Candidates from 9 crystals of space group F-43m that contain chlorine are calculated one by one with r2SCAN in VASP 6.6.1 until one has a density of 2.63 g/cm³ within 0.08 g/cm³. For all candidates, the mean atomic mass is known beforehand and listed below.

```
candidate    mean atomic mass (u)
CsKNaYCl6                   49.66
RbKTiCl6                    42.79
CsRbAgAsCl6                 61.39
CsRbZrCl6                   58.03
TlClO4                      50.64
CsRbNaYCl6                  54.30
CsRbAgAuCl6                 73.59
Li6PClO5                    14.47
RbKLiInCl6                  45.90
```

Since earlier results for crystals of space group F-43m that contain chlorine show that a higher mean atomic mass mostly goes with a higher density, the choice follows this trend.

1. The first candidate, CsKNaYCl6, gives 2.73 g/cm³.
2. Too high. The next candidate has a lower mean atomic mass: RbKLiInCl6, at 45.90 u, gives 2.95 g/cm³.
3. Against the rule of thumb, RbKLiInCl6 moved the result away from the target. The mean atomic mass is evidently not the only factor, and the search goes on. Since the result is too high, we turn to a lower mean atomic mass and take RbKTiCl6 (42.79 u). It gives 2.64 g/cm³.

This is the crystal sought, and the search ends.